Target: a band gap of 4.6 eV, within 0.2 eV, among 11 crystals that contain lutetium. Candidates are computed one by one using PBEsol in VASP 6.6.1.

From earlier calculations, the candidates have the following mean nearest-neighbour distances:

```
candidate	structure	mean nearest-neighbour distance (Å)
Lu2NbVO8	C2	1.8758
LiLu2AgS4	Pm	2.4718
Lu2CdSe4	spinel	2.6741
LuAl2CNO	R-3m	1.9886
CsLuCl4	P4_2/nmc	2.6104
LuYBi2O6	P3m1	2.2857
LuHg	CsCl type	3.1117
Lu4PdGe8	Pmm2	2.6659
LuInCo2	Pmma	2.5104
LaLuFe4	F-43m	2.6788
LuScP2O8	I-4m2	1.6569
```

For crystals that contain lutetium, earlier results mostly pair a larger mean nearest-neighbour distance with a smaller band gap, and this guides the search.

The first candidate is Lu2CdSe4, with a band gap of 0.6 eV. Since the value is too low, we pick LuScP2O8 with its smaller mean nearest-neighbour distance (1.6569 Å) and obtain 4.5 eV. That matches 4.6 eV within tolerance, and this crystal is the one looked for, found after two runs.